At what biaxial strain in the (110) plane does the mean nearest-neighbour distance of BaFe2AsP (I4mm) come to 2.444 Å, within 0.002 Å? To answer this, we carried out PBEsol calculations with SIESTA. Only the settings -3, -1.5, 0, +1.5 and +3 % are accessible in these calculations.

A first run at 0 % gives 2.433 Å. Our value is too low. We know that stretching a crystal usually moves its atoms apart, so the next setting to try is +1.5 %, and it yields 2.438 Å. The linear estimate based on the last two runs is about +3.3 %. At +3 %, the nearest setting available, the result is 2.445 Å. With this, the target of 2.444 Å is met within the tolerance, and the search is finished after three runs.